Among 10 crystals that contain sulfur, we look for one with a density of 6.07 g/cm³, within 0.20 g/cm³. We calculate candidates one by one with optB88-vdW in CP2K.

We already know the mean atomic mass of every candidate, as the table shows.

\begin{tabular}{lrr}
\hline
candidate & structure & mean atomic mass (u) \\
\hline
AlTlSeS & R3m & 85.6 \\
Cs2Pt3S4 & Fmmm & 108.8 \\
PtGe3Se2S2 & Imm2 & 79.4 \\
HfSn3Se4S4 & Cm & 81.6 \\
ReWTe3S & P3m1 & 130.8 \\
GeSnSeS3 & P3m1 & 61.1 \\
Li2GeS3 & Cc & 30.4 \\
NbS & WC type & 62.5 \\
ZrHf2Se2S4 & Cm & 81.6 \\
W2Te3S & P3m1 & 130.4 \\
\hline
\end{tabular}

The choice follows a trend seen in earlier results for crystals that contain sulfur. Those with a higher mean atomic mass mostly have a higher density.

The first candidate is HfSn3Se4S4. It gives 5.32 g/cm³.

Too low. A higher mean atomic mass should help, so we try AlTlSeS (85.6 u) and get 6.19 g/cm³.

This is the crystal we are looking for, so the search stops here.